Among 11 crystals that contain bismuth, the search looks for an effective hole mass of 0.32 mₑ, allowing 0.07 mₑ. Each candidate is calculated separately with r2SCAN in GPAW 26.7.0.

The table lists the minimum direct gap of every candidate, taken from earlier calculations.

```
candidate,structure,minimum direct gap (eV)
SrTiBi2O6,R32,0.9
Cd4Bi6ICl,C2,0.8
KHf2BiO6,Amm2,4.4
NaLi2Bi,Heusler,1.1
Al4Bi2SbAs,P-42m,0.8
BiO2,C2/c,1.7
K2AgBiCl6,Fm-3m,3.1
Ca2Mg4Bi3P,P3m1,1.1
BiCl3,P6_3/m,3.6
TiCoBi,half-Heusler,1.8
LiBiI4,Imma,2.2
```

Among crystals that contain bismuth, a larger minimum direct gap has mostly gone with a larger effective hole mass in earlier results. The search uses this as a guide. For BiCl3, the first candidate, the effective hole mass is 1.90 mₑ. This is too high, so the next candidate has a smaller minimum direct gap: SrTiBi2O6, with 0.9 eV. It gives 0.56 mₑ. The value is too high. The candidate Cd4Bi6ICl has a smaller minimum direct gap, 0.8 eV, and its result is 0.28 mₑ. The search ends with this crystal.